The aim is the biaxial strain in the (11-20) plane that brings the in-plane stress of In2BSb3 (P-3m1) to -1.90 GPa within 0.20 GPa. The calculations use r2SCAN in the unnamed code. Calculations are available only at -2, -1, +1 and +2 %.

We begin at +1 %, which gives 0.73 GPa. The value so far is too high. Since more stretching needs more tensile stress, the next run used -2 %, which gave -1.95 GPa. The result meets the target of -1.90 GPa within the tolerance, ending the search after two runs. An interpolation between the runs puts the setting for exactly -1.90 GPa at about -1.94 %.